The task was to determine the biaxial strain in the (100) plane that brings the density of CuInS2 (I-42d) to 4.894 g/cm³ within 0.005 g/cm³. I used WC in GPAW for this. Runs are possible only at the following settings: -3, -2, -1 and 0 %.

The first run, at −1 %, gave 4.860 g/cm³. With the result too low, I relied on the fact that stretching a crystal usually lowers its density. That points towards −3 %, which gave 4.930 g/cm³. On a straight line through the two latest runs, the target falls at about −2.0 %. The run at −2 %, the closest available, gave 4.894 g/cm³. As this is within the tolerance, no further runs were needed. The search took three runs in total.